In this example we had 11 single layers and wanted to find one with a work function of 5.75 eV, within 0.05 eV. We calculated the work function with r2SCAN in the unnamed code, one candidate at a time.

Before starting, we collected the mean nearest-neighbour distance of every candidate from earlier calculations, as shown in the following table.

```
candidate	mean nearest-neighbour distance (Å)
NbWS4	2.42
ZrTiTe2Se2	2.66
CoPd5Cl2	2.61
NbSnS4	2.50
NiCuO4	1.85
TaNb3S8	2.46
HfVS4	2.43
Sb2Se2O	2.50
NbMoSe4	2.55
TiTaMo2Se8	2.54
Nb2W2MoS10	2.42
```

Our choice was guided by earlier results for single layers. In those, a larger mean nearest-neighbour distance had mostly come with a smaller work function.

The first candidate was HfVS4, and its work function came out as 6.24 eV. The result was above the target. We therefore picked NbMoSe4, with a larger mean nearest-neighbour distance of 2.55 Å, and got 5.65 eV. The last two results defined a straight line, which met the target at a mean nearest-neighbour distance of about 2.53 Å. We chose TiTaMo2Se8 (2.54 Å) as the closest match and obtained 5.62 eV. The result for TiTaMo2Se8 moved away from the target, against the rule of thumb. So the mean nearest-neighbour distance was not all that mattered. We continued the search. We were below the target. Following the rule of thumb, we tried NbSnS4, whose mean nearest-neighbour distance of 2.50 Å is smaller. The result was 5.77 eV. This crystal met the target of 5.75 eV within the tolerance, so we stopped.